## Search over share of Sn replaced by Ge for a chosen Young's modulus of Si3Sn (P3m1)

Using PBEsol in the unnamed plane-wave code, I searched for the share of Sn replaced by Ge at which Si3Sn (P3m1) has a Young's modulus of 104.07 GPa, to within 2.00 GPa. The available runs cover 0, 33.3, 66.7 and 100 % and nothing in between.

The run at 100 % comes out at 144.12 GPa. My first run used a setting at one end of the available range, and the value came out too high. That left only the settings on one side. I ran 33.3 % next, and it gave 117.09 GPa.

A straight line through the last two runs reaches the target at about 1 %. The nearest setting available is 0 %, which gives 104.06 GPa. This result meets the target within the tolerance, and three runs were enough.